**Which of the crystals that contain tungsten reaches a given volume per atom**

The runs below search 10 crystals that contain tungsten for one whose volume per atom is 15.92 Å³, allowing 0.20 Å³ either way. Each run covers one candidate and uses AM05 in SIESTA 5.4.2. Below, the candidates are listed with their mean atomic mass, which did not need to be calculated for the search.

\begin{tabular}{lr}
\hline
candidate & mean atomic mass (u) \\
\hline
MgWO4 (P2/c) & 45 \\
TaNbRuW (F-43m) & 140 \\
TiW3N2 (Imm2) & 105 \\
ZrW9 (P-6m2) & 175 \\
AuW3 (Fm-3m) & 187 \\
TiCu6W (Pmm2) & 77 \\
TiNb5W2C4 (Pm) & 77 \\
WN (WC type) & 99 \\
NbWO4 (Cmmm) & 57 \\
WN2 (P6\_3/mmc) & 71 \\
\hline
\end{tabular}

The choice of candidates is guided by earlier results for crystals that contain tungsten. In these, a higher mean atomic mass has mostly come with a larger volume per atom.

The search begins with TiCu6W, which gives 12.25 Å³. Too low, so the next choice is TaNbRuW, whose mean atomic mass is higher (140 u). The result is 15.83 Å³. This is the crystal that was looked for, found after two runs.